The study seeks the biaxial strain in the (001) plane at which CuAgC4N6 (Amm2) has a band gap of 4.56 eV, within 0.01 eV. We run r2SCAN0 in VASP to find it. A relaxation with r2SCAN precedes these calculations and fixes the structures. Runs are available at -1, 0, +1 and +2 % and at no other setting.

At 0 %, the first calculation yields 4.63 eV. Too high so far. Lacking a direction from a single run, we calculate at -1 % and obtain 4.65 eV.

The wrong direction, then. A run on the other side, at +2 %, returns 4.56 eV. This is within the tolerance, so the search ends.

We collect all runs in the following table, in the order in which they are made.

\begin{tabular}{lr}
\hline
strain (\%) & band gap (eV) \\
\hline
0 & 4.63 \\
-1 & 4.65 \\
2 & 4.56 \\
\hline
\end{tabular}